Here we search for one setting. What strain along [001] under uniaxial stress brings the band gap of AlGaIn2As4 (P-42m) to 0.705 eV? We accept any result within 0.005 eV. The runs use VASP with r2SCAN. Our choice is limited to -0.8, 0, +0.8 and +1.6 %. Any other setting is outside what we can compute.

The first run is at 0 %. It gives 0.737 eV.
The result lies above the target. One run gives no direction, so we test -0.8 %. That gives 0.769 eV.
A linear estimate gives about +0.80 %. We pick +0.8 %, the closest available setting. The run gives 0.702 eV.
This is close enough to the target of 0.705 eV. We stop here.